The aim here is to find the thickness of a film with (001) faces at which the mean nearest-neighbour distance of Pt (fcc) reaches 2.7468 Å, within 0.0020 Å. Calculations with PBE in CP2K provide the answer. Runs are available at 4, 9.9, 15.9 and 21.8 Å and at no other settings.

The search begins at 21.8 Å, where the result is 2.7947 Å. The search began at the edge of the range, where the result turned out too high. That narrowed the options to settings on one side only, and the following run, with 9.9 Å, gives 2.7816 Å. Since the last step was on course but too small, the next run is placed further along, at 4 Å, and yields 2.7480 Å. This is within the tolerance of the target value, so no further runs are needed.